Which biaxial strain in the (100) plane gives Ir3WO8 (C2/m) an in-plane stress of 1.938 GPa? A deviation of up to 0.400 GPa is accepted. The in-plane stress is calculated with PBEsol in Quantum ESPRESSO. The choice of setting is limited to -1.5, -0.75, +0.75 and +1.5 %.

At -0.75 %, the result is -1.714 GPa. The value so far is too low. Since more stretching needs more tensile stress, the next setting is +0.75 %. It gives 1.823 GPa. This meets the target, 1.938 GPa, within the tolerance. The search took two runs.